Calculations with PET-OMat-S+D3(BJ) in UPET 0.3.1 are used to identify, among 12 crystals of space group P3m1 that contain selenium, a crystal with a Debye temperature of 165 K, within 3 K. Candidates are taken one at a time. For each candidate, the volume per atom has been determined in earlier calculations:

```
candidate   volume per atom (Å³)
Zn2CdTeSe2                26.512
BeCd2Te2Se                28.077
HgCdSe2                   29.152
ZnCdHgSe3                 26.887
Zn2BeSeS2                 18.616
Mg3Te2Se                  30.503
Mg4Te3Se                  31.108
Hg4Te3Se                  33.782
MgCd2Te2Se                31.931
Zn4Te3Se                  26.826
Hg3TeSeS                  30.107
Zn3HgSe4                  24.282
```

Earlier results for crystals of space group P3m1 that contain selenium show that a larger volume per atom mostly goes with a lower Debye temperature. This tendency guided the choice of candidates.

For the first candidate, Zn2BeSeS2, the Debye temperature comes out as 369 K.

This result is too high, so a crystal with a larger volume per atom is taken next: MgCd2Te2Se, with 31.931 Å³. It gives 166 K.

As the result lies within the tolerance, the search ended with this crystal.